At which share of Hf replaced by Ti does the formation energy of HfSe2 (Pca2_1) reach -1.110 eV/atom, within 0.020 eV/atom? Runs with HSE06 in VASP 6.6.1 answer this. The choice is limited to 0, 25, 50, 75 and 100 %, since calculations are possible at these settings and at no others.

At 25 %, the first calculation gives -1.253 eV/atom.

Too low, but the direction is not yet clear from a single run. A second run at 50 % gives -1.174 eV/atom.

A straight line through the last two runs reaches the target at about 70 %. The nearest available setting, 75 %, gives -1.101 eV/atom.

That result is within the tolerance, and the search stops after three runs.